Our aim is to find the biaxial strain in the (100) plane at which Ca3Cu2Cl2O4 (I4/mmm) has a strain normal to the plane of 1.33 %, within 0.10 %. To this end we carry out a series of r2SCAN calculations in VASP. The calculations, however, can be carried out only at -2, -1, +1 and +2 %, so any answer has to come from among these settings.

The first run, at -1 %, gives 0.65 %.

So far the result is too low. Physics tells us that a crystal that is stretched in a plane usually gets thinner across it, and following that hint we move to -2 %, where the value comes out at 1.34 %.

That falls within the tolerance, so no further runs are needed, and the search is complete after two runs.